Searching crystals of space group Pmmm for a target Debye temperature

We sought, among 12 crystals of space group Pmmm, one with a Debye temperature of 427 K, within 9 K. The Debye temperature was calculated for one candidate at a time, using PET-OMat-S in UPET.

The volume per atom of each candidate, known from earlier calculations, is listed in the following table.

| candidate | volume per atom (Å³) |
|---|---|
| Nb2CoNi | 14.29 |
| Ti2TaIrO8 | 11.17 |
| TiTaSi2 | 15.30 |
| Fe2CoAu | 13.25 |
| MgSnS2 | 21.61 |
| TiNbGe2 | 16.69 |
| Fe2CoCu | 11.43 |
| CsSnIBrCl | 42.15 |
| Mn2FeNi5 | 11.38 |
| CoPdPtW | 14.25 |
| Ta3Nb3W2 | 17.64 |
| Fe2CoAg | 13.27 |

Earlier results for crystals of space group Pmmm show that those with a larger volume per atom mostly have a lower Debye temperature, and this trend guided the choice of candidates.

We began with Ti2TaIrO8, whose Debye temperature comes out as 531 K. Being too high, the value calls for a larger volume per atom. For MgSnS2, with 21.61 Å³, the result is 330 K. From the last two results, a straight line meets the target at a volume per atom of roughly 16.57 Å³. Among those left, TiNbGe2 is nearest with 16.69 Å³, and its result is 345 K. With the value below the target, we turned to Mn2FeNi5, whose volume per atom is smaller at 11.38 Å³, giving 430 K. After four runs, Mn2FeNi5 gives 430 K, which meets the target of 427 K.